**Finding the right biaxial strain in the (010) plane for the minimum optical phonon frequency of SnSiO4 (Cmmm)**

You wanted to know what biaxial strain in the (010) plane brings the minimum optical phonon frequency of SnSiO4 (Cmmm) to 154 cm⁻¹, give or take 3 cm⁻¹. I ran PBEsol calculations in GPAW to find out. The calculations can only be run at -1.2, 0, +1.2 and +2.4 %.

To begin with I did a run at 0 % and got 135 cm⁻¹.
Since the result is below the target and one run says nothing about the direction, I ran a second calculation at +1.2 %, which came to 154 cm⁻¹.
That falls within the tolerance, so no further runs were needed.